The target is a lattice parameter b of 6.49 Å for HfTi2SiO8 (Pmmm), within 0.01 Å. We calculate with SevenNet-0 in SevenNet to locate the pressure that gives it. Runs are available at 0, 2.5, 5 and 7.5 GPa and at no other setting.

The first run, at 0 GPa, gives 6.52 Å.

It is known that pressure usually shortens the lattice parameters. As the present result is too high, the search continues with 2.5 GPa and finds 6.49 Å. With this the search reaches 6.49 Å within the tolerance and stops.